BN (zinc blende): finding the strain along [110] under uniaxial stress that gives a chosen band gap

For BN (zinc blende), the band gap depends on the strain along [110] under uniaxial stress. Runs with HSE06 in VASP are used to find where it equals 5.71 eV, within 0.01 eV. A separate relaxation with PBEsol supplied the crystal structures. Runs are possible at -3, -2, -1 and 0 % and at no other setting.

The search starts at 0 %, where the value is 5.80 eV.

With the first run at the edge of the range and its value too high, one side of the range is closed. The next run is at -1 %. Its value is 5.71 eV.

The tolerance is satisfied. The search therefore ends.